## Screening crystals of space group R-3c for a target elastic constant C12

Which of 10 crystals of space group R-3c has an elastic constant C12 of 100 GPa, within 4 GPa? The elastic constant C12 is calculated with PBEsol in the unnamed plane-wave code, one candidate at a time.

The table lists the mean nearest-neighbour distance of every candidate, taken from earlier calculations.

```
candidate  mean nearest-neighbour distance (Å)
In2S3                                   2.5582
Ni2CuSn3                                2.5301
Zr3C2                                   2.2999
In2O3                                   2.1306
AlGaO3                                  1.8430
Zr3C                                    2.2842
NaBiO3                                  2.1452
Gd2O3                                   2.2624
Al2O3                                   1.8613
Ga2O3                                   1.9310
```

Earlier results for crystals of space group R-3c show that those with a larger mean nearest-neighbour distance mostly have a lower elastic constant C12. This guides the choice here.

First: In2O3, with an elastic constant C12 of 150 GPa.

The result exceeds the target, so the search moves to a larger mean nearest-neighbour distance: Ni2CuSn3 (2.5301 Å) yields 101 GPa.

That matches the target of 100 GPa, so this is the crystal sought. The search ends after two runs.